This memo describes a search for the pressure at which BAs (zinc blende) has a band gap of 2.466 eV, within 0.004 eV. Each run is a calculation with PBE0 in PySCF 2.15.1. Before these calculations, the structures were relaxed with PBEsol. Runs are possible at 0, 4, 8, 12 and 16 GPa and at no other setting.

Starting at 0 GPa, the calculation gives 2.549 eV. The starting setting sat at the edge of what is available, and the value it produced is too high. That leaves only settings on one side. Running 8 GPa next gives 2.505 eV.

Drawing a straight line through the last two results gives about 15.1 GPa for the target. The closest setting that can be run is 16 GPa. It gives 2.466 eV. That result is close enough to 2.466 eV, and the search stops.